The aim is to identify, among 10 crystals of space group Cm, one with an effective hole mass of 0.405 mₑ within 0.010 mₑ, and to this end the candidates are calculated one at a time with PBE in GPAW 26.7.0. Previous calculations supply the minimum direct gap of all candidates considered here, which are listed in the following table.

```
candidate    minimum direct gap (eV)
Zn2CdHgTe4                       0.4
Al5InP6                          1.9
Cd4TeSe2S                        0.4
HfSi2GeO8                        3.7
ScInSe3                          0.6
Zn4TeSe3                         0.8
Y2In3BP6                         0.3
MgBeCd2Te4                       1.3
Sc3Al3In2N8                      1.9
Cd2SeS                           0.7
```

For crystals of space group Cm, earlier results indicate that a larger minimum direct gap mostly comes with a larger effective hole mass. This relation is used to direct the search. The search begins with MgBeCd2Te4, whose effective hole mass comes out as 0.257 mₑ. The result lies below the target, so the next candidate should have a larger minimum direct gap. This is Al5InP6, whose minimum direct gap is 1.9 eV, and it yields 0.406 mₑ. This crystal thus meets the target of 0.405 mₑ, which concludes the search.